## Which of the films with (001) faces has the wanted electron affinity

Among 14 films with (001) faces, which one has an electron affinity of 0.838 eV, within 0.100 eV? HSE06 calculations in VASP are run for one candidate at a time. The calculations use structures relaxed beforehand with LDA.

Band gap for each candidate, from earlier calculations:

| candidate | crystal structure | film | band gap (eV) |
|---|---|---|---|
| Sc2AlN3(001) | Cmcm | 8.7 Å | 1.80 |
| BaSnPbO4(001) | – | 13 Å, Pb at the surface | 3.54 |
| MgO(001) | – | 8 Å, O at the surface | 4.96 |
| Cd2Pb3S5(001) | – | 15 Å, Cd at the surface | 0.16 |
| CdS(001) | rock salt | 16.2 Å | 1.18 |
| Ba2SnO4(001) | – | 13 Å, Ba at the surface | 3.69 |
| Sn2Pb3S5(001) | – | 15 Å, Sn at the surface | 0.95 |
| SiO2(001) | P4_12_12 | 6.9 Å | 5.35 |
| TiO2(001) | I4_1/amd | 14.2 Å | 2.82 |
| PbS(001) | rock salt | 8.8 Å | 1.43 |
| RbAgF2(001) | – | 11 Å, Ag at the surface | 3.73 |
| BaSrSnO4(001) | – | 13 Å, Sr at the surface | 4.23 |
| RbF(001) | – | 11 Å, Rb at the surface | 6.36 |
| AgTcO4(001) | I4_1/a | 11.1 Å | 2.16 |

For films with (001) faces, earlier results indicate that the electron affinity is mostly smaller where the band gap is larger. The search uses this to decide which candidate to try.

First candidate: MgO(001), with 1.338 eV. This is too high. The next candidate is SiO2(001), whose band gap is larger, at 5.35 eV. It gives 3.803 eV. The result for SiO2(001) moved away from the target, against the rule of thumb. So the band gap is not all that counts. The search goes on. Since the value exceeds the target, RbF(001) comes next, with a larger band gap of 6.36 eV. It gives 0.813 eV. That matches 0.838 eV. Search done after three runs.